At which share of S replaced by Se does the lattice parameter a of ZrS2 (single layer) come to 3.6961 Å, within a tolerance of 0.0060 Å? Calculations with PBE, carried out in VASP 6.6.1, are used to answer this. Runs were possible at 0, 25, 50, 75 and 100 % only, and the discussion below is confined to these settings.

The search begins at 75 %, where the result is 3.7740 Å. As the value exceeds the target and the direction of change is not yet known, a second run is carried out at 25 %. It gives 3.7141 Å. The straight line defined by the last two results crosses the target at roughly 10 %. The run at 0 %, the nearest setting, gives 3.6852 Å. No available setting reproduces the target of 3.6961 Å within the tolerance. The target lies between the results for the neighbouring settings 0 % and 25 %, yet neither is sufficiently close. The nearer of the two is 0 %, with 3.6852 Å, and a linear interpolation between the two results reaches the target at approximately 9 %.